Question: at what pressure does the density of SiC (wurtzite) reach 3.19 g/cm³, within 0.01 g/cm³? I answered this with r2SCAN calculations in the unnamed code. Only -2, 0, 3, 50 and 75 GPa can be run, and nothing in between.

First run, at 75 GPa: 4.00 g/cm³. Current result: too high. Pressure raises the density, so the correction points one way, and 50 GPa is the next run. It gives 3.78 g/cm³. A straight-line estimate through the last two runs gives about −17.0 GPa. Running the nearest setting, −2 GPa, yields 3.19 g/cm³. That is close enough to 3.19 g/cm³ to be within the tolerance, so no further runs are needed.